**Which pressure gives BaCaZr2O6 (P4/mmm) the wanted volume per atom**

Question: which pressure brings the volume per atom of BaCaZr2O6 (P4/mmm) to 14.12 Å³, within 0.04 Å³? Method: PBE in GPAW. Calculations can be run at 0, 2.5, 5 and 10 GPa and at no other settings.

At 0 GPa, the first result is 14.56 Å³.

A value that is too high calls for a change of setting. It is known that pressure lowers the volume per atom. This points to 2.5 GPa. With 2.5 GPa, the value is 14.33 Å³.

A linear estimate from the last two runs puts the target near 4.8 GPa. The run is made at 5 GPa, the closest available setting. The result is 14.12 Å³.

The result meets the target within the tolerance. No further runs are needed.

Runs, in the order performed:

| pressure (GPa) | volume per atom (Å³) |
|---|---|
| 0 | 14.56 |
| 2.5 | 14.33 |
| 5 | 14.12 |